### Band gap of crystals of space group Pmn2_1 and selection of a candidate

A crystal with a band gap of 3.47 eV, within a tolerance of 0.10 eV, is sought among 11 crystals of space group Pmn2_1. Calculations are performed one crystal at a time, with r2SCAN in GPAW 26.7.0. These calculations start from structures relaxed with a different method, PBEsol.

The table below lists the candidates together with their mean atomic mass, which is available beforehand.

| candidate | mean atomic mass (u) |
|---|---|
| LiCuI2 | 81.07 |
| SiGeO4 | 27.45 |
| CdPbS2 | 95.93 |
| Si3Ge | 39.22 |
| CdPbTe2 | 143.70 |
| GaAlN2 | 31.18 |
| Pd2SiGe | 78.39 |
| NiIrSiGe | 87.91 |
| CdPbSe2 | 119.39 |
| AlGaS3 | 38.58 |
| AlBN2 | 16.45 |

The choice of candidates is guided by earlier results for crystals of space group Pmn2_1, in which a higher mean atomic mass mostly goes with a smaller band gap.

CdPbS2 was calculated first and yielded 1.36 eV.

Being below the target, the result points to a lower mean atomic mass. For Si3Ge (mean atomic mass 39.22 u), the calculation gave 0.74 eV.

The value obtained for Si3Ge runs counter to the rule of thumb, indicating that the mean atomic mass is not all that matters. The search is therefore continued. To bring the value up, the next pick had a lower mean atomic mass. It was AlBN2, whose mean atomic mass was 16.45 u, and the result was 4.78 eV.

Joining the last two results by a straight line, the target corresponds to a mean atomic mass of approximately 23.83 u. The calculation for SiGeO4, the nearest remaining candidate at 27.45 u, gave 3.50 eV.

This crystal reproduces 3.47 eV within the tolerance and is therefore the one that was looked for.